Calculations with TASK in GPAW are used to find, among 11 crystals that contain mercury, a crystal whose band gap equals 0.56 eV to within 0.07 eV. Only one candidate is calculated at a time. Prior to these calculations, all structures had been relaxed with PBE. The following table gives the known mean atomic mass of each candidate.

```
candidate	structure	mean atomic mass (u)
CaHgGeSe3	P-6	91.70
CdHgTeSe	I-4m2	129.89
CaHgPbSe3	P-6	114.13
Zn3HgS4	Cm	65.62
Cd5Hg3Te8	Cm	136.54
Mg3HgS4	Cm	50.22
HgZnTe2	P6_3mc	130.29
ZnHgSe2	P6_3mc	105.98
HgCdSe2	P3m1	117.74
ZnBe2Cd4HgSe8	Cm	85.34
HgTe	zinc blende	164.09
```

Earlier results for crystals that contain mercury show that those with a higher mean atomic mass mostly have a smaller band gap. This was used to guide the choice of candidates.

The first candidate is CaHgPbSe3, for which a band gap of 0.81 eV is obtained. A crystal with a higher mean atomic mass is required because the result lies above the target. CdHgTeSe, with a mean atomic mass of 129.89 u, is calculated next and gives 0.53 eV. CdHgTeSe meets the target with 0.53 eV, after two runs.